For KHf2BiO6 (Pmm2), the question is which strain along [010] under uniaxial stress gives a volume per atom of 14.32 Å³ within 0.01 Å³. It is answered with SevenNet-0 calculations, run in SevenNet 0.13.0. Runs are possible at -3, -1.5, 0, +1.5 and +3 %, and not at any setting in between.

The result of the first run, at -1.5 %, is 14.35 Å³.

It is known that stretching a crystal usually gives it more volume. As the value obtained so far is too high, the search moves to -3 %, and the result there is 14.28 Å³. Neither of the adjacent settings -3 % and -1.5 % gives a result within the tolerance, although the target of 14.32 Å³ lies between them. The nearer one is -1.5 %, with 14.35 Å³. If the result varied linearly between them, the target would be reached at about -2.1 %.